SiSn3O8 (Immm): setting the minimum direct gap by biaxial strain in the (001) plane

Goal of this search: a minimum direct gap of 1.43 eV for SiSn3O8 (Immm), with a tolerance of 0.02 eV. The setting varied is biaxial strain in the (001) plane. Calculations use revPBE in GPAW. Structure relaxation was done separately, with PBEsol. The choice of settings is fixed. Calculations can be done at 0, +0.75, +1.5 and +2.25 %, and at no other values.

The search begins at +1.5 %, with a result of 1.29 eV. That is too low. One run does not show which way to go. So a second run follows at 0 %. It gives 1.56 eV. Next comes a linear estimate. The last two runs point to about +0.72 %. At +0.75 %, the closest setting, the result is 1.43 eV. Close enough. The target of 1.43 eV is reached, and the search ends after three runs.